Searching over the pressure for a target Debye temperature in InI (Cmcm)

In this example we ask at which pressure the Debye temperature of InI (Cmcm) reaches 149.8 K, within 2.0 K. We answer the question with calculations using PET-OMAD-S in UPET. The available settings are limited to 0, 1, 2, 3 and 4 GPa, and the answer must be sought among these.

Our starting point is 0 GPa, which gives 132.4 K.

With the first run at an end of the range and its result too low, the remaining candidates lie on one side. 2 GPa is run next and gives 149.0 K. Since this value is close enough to the target of 149.8 K, the search is complete. It took two runs.